## Strain along [001] under uniaxial stress required for a given volume per atom of CoNiSi4 (C2/m)

Calculations with PBE in GPAW were used to establish at which strain along [001] under uniaxial stress the volume per atom of CoNiSi4 (C2/m) comes to 12.994 Å³, with a tolerance of 0.010 Å³. The runs are restricted to the settings -1.5, 0, +1.5 and +3 %.

An initial calculation at 0 % resulted in 13.065 Å³.

As the result is too high and stretching a crystal usually gives it more volume, the search was moved accordingly. With -1.5 %, 12.992 Å³ was obtained.

The target of 12.994 Å³ is thereby met within the tolerance, and the search was stopped.

Interpolation between the runs indicates that exactly 12.994 Å³ would be reached at about -1.46 %.